Task: find the pressure at which the minimum direct gap of CaGa2P2 (P6_3/mmc) reaches 1.395 eV, within 0.020 eV. Each run calculates the minimum direct gap with HSE06@PBE in GPAW 26.7.0. The structures were relaxed beforehand with PBE. The available settings are 0, 1, 2 and 3 GPa. Runs at other settings are not possible.

The first run, at 2 GPa, gives 1.552 eV. To find the direction from a result that is too high, a second run is made at 1 GPa, giving 1.453 eV. From a straight line through the last two results, the target lies near 0.4 GPa. At 0 GPa, the closest available setting, the result is 1.350 eV. The search ends without a match: the results for 0 GPa and 1 GPa, adjacent settings, lie on either side of 1.395 eV, yet both miss the tolerance. 0 GPa comes closest, giving 1.350 eV. Interpolating linearly between them gives about 0.4 GPa.